Question: which of 11 crystals that contain niobium has a mean nearest-neighbour distance of 2.729 Å, within 0.030 Å? The mean nearest-neighbour distance is calculated with PET-OMat-S in UPET, one candidate at a time.

The table gives the mean atomic mass, known for all candidates.

```
candidate,mean atomic mass (u)
Nb3Si5Ge4C4 (Pm),47.4
Nb2MoO8 (Cmm2),37.3
Ta2NbSi6 (C222),69.3
NbMo3 (Cmmm),95.2
Hf2Ta2NbCN4 (Cm),88.0
Nb6C5 (C2/m),56.1
Nb2WMo3 (Cmm2),109.6
TaNbV2CN3 (P4mm),53.7
NbSi3Ge2C2 (P3m1),43.3
NbMnC2 (Amm2),43.0
TaNb2B2 (P4/mbm),77.7
```

The choice rests on earlier results for crystals that contain niobium. In these, the mean atomic mass and the mean nearest-neighbour distance mostly rise together.

NbSi3Ge2C2 is calculated first. It gives 2.143 Å.

Too low. Next comes a crystal with a higher mean atomic mass, Hf2Ta2NbCN4 (88.0 u). Result: 2.179 Å.

Since the result is too low, the next candidate has a higher mean atomic mass. This is Nb2WMo3, with 109.6 u. Its result: 2.738 Å.

This crystal matches the target 2.729 Å. The search stops after three runs.